Which of the crystals of space group Pmm2 has the minimum direct gap we are after

Which of the 10 crystals of space group Pmm2 has a minimum direct gap of 3.574 eV, give or take 0.100 eV? I checked one candidate at a time with r2SCAN calculations in VASP 6.6.1.

The table below collects the volume per atom of the candidates from earlier calculations.

| candidate | volume per atom (Å³) |
|---|---|
| CaZr2PbO6 | 14.4 |
| SrZr2PbO6 | 14.5 |
| AlCuSeS | 19.8 |
| ScCuSO | 14.8 |
| BaZr2PbO6 | 14.8 |
| Zr2AlAgO6 | 13.4 |
| Al2In2Sb3As | 30.4 |
| Si11Sn | 21.1 |
| ZnHgTeS | 27.0 |
| KScTi2O6 | 12.5 |

Earlier results for crystals of space group Pmm2 show that those with a larger volume per atom mostly have a smaller minimum direct gap, so I used that to guide the choice.

The first candidate was Al2In2Sb3As, and its minimum direct gap came out as 0.732 eV.

The value was below the target. Going to a smaller volume per atom meant AlCuSeS, at 19.8 Å³, which gave 1.563 eV.

Since the result was too low, I moved to a crystal with a smaller volume per atom, Zr2AlAgO6 (13.4 Å³), and got 2.116 eV.

That is too low, so the next candidate needed a smaller volume per atom: KScTi2O6, with 12.5 Å³. It gave 3.608 eV.

That puts it within the tolerance, so I stopped the search with this crystal.